For TiMoN2 (R-3m), we look for the pressure that gives a Fermi velocity of 5.564 ×10⁵ m/s (within 0.010 ×10⁵ m/s). Calculations with r2SCAN in VASP 6.6.1 will tell us. Keep in mind that we cannot pick any setting we like. Runs exist for 0, 3, 6 and 12 GPa and nothing else.

First try: 0 GPa. This gives 5.495 ×10⁵ m/s. The first run sat at the edge of the available settings. Its result was too low, so every remaining candidate lies on one side. We try 6 GPa and get 5.620 ×10⁵ m/s.

A linear estimate gives about 3.3 GPa. We pick 3 GPa, the closest available setting. The run gives 5.562 ×10⁵ m/s. This is within the tolerance, and the search ends. In total we made three runs.